The aim is to find the biaxial strain in the (010) plane at which AlGa3P4 (Cm) has a density of 3.740 g/cm³, within 0.010 g/cm³. The runs use r2SCAN in VASP 6.6.1. Runs can be made at -2, -1, 0, +1 and +2 % only.

At 0 %, the first result is 3.682 g/cm³.

The result so far was too low. Since stretching a crystal usually lowers its density, the next run used -1 %. It gave 3.736 g/cm³. This is close enough to the target. The search took two runs in all.